Which of 9 crystals of three elements has an estimated Vickers hardness of 4.15 GPa, within 0.40 GPa? The estimated Vickers hardness is calculated with MACE-MPA-0 in MACE 0.3.16, one candidate at a time.

The following table shows the bulk modulus of each candidate. These values come from earlier calculations.

<table>
<tr><th>candidate</th><th>bulk modulus (GPa)</th></tr>
<tr><td>GeSn3C2 (P3m1)</td><td>81.20</td></tr>
<tr><td>Si5GeC4 (I-4m2)</td><td>170.28</td></tr>
<tr><td>GaIn2Sb3 (Pm)</td><td>43.48</td></tr>
<tr><td>Ge5SnN8 (R-3m)</td><td>193.01</td></tr>
<tr><td>GeSn3C2 (C222_1)</td><td>90.56</td></tr>
<tr><td>Al8As7P (Cm)</td><td>86.44</td></tr>
<tr><td>Si3GeSn2 (I-4m2)</td><td>68.15</td></tr>
<tr><td>SiGe2Sn (Pmm2)</td><td>63.41</td></tr>
<tr><td>AlIn2N3 (I-4m2)</td><td>136.81</td></tr>
</table>

Among crystals of three elements, a higher bulk modulus usually goes with a higher estimated Vickers hardness. The search uses this as a guide.

1. Starting with Al8As7P, we get 5.47 GPa.
2. That is too high, so the next candidate should have a lower bulk modulus. The choice is Si3GeSn2, whose bulk modulus is 68.15 GPa. It gives 4.22 GPa.

This crystal matches 4.15 GPa closely enough. The search is over.